### Lattice parameter a of PbTe (rock salt) as a function of pressure

The aim is to find the pressure at which the lattice parameter a of PbTe (rock salt) reaches 6.44 Å, within 0.01 Å. This is determined from r2SCAN calculations in VASP. Results can be obtained for 0, 0.5, 1 and 2 GPa, and for no setting in between or beyond.

The search begins at 1 GPa, which gives 6.49 Å.

The last result is too high. Given that pressure usually shortens the lattice parameters, the search moves to 2 GPa. This setting yields 6.44 Å. The value falls inside the tolerance, which ends the search.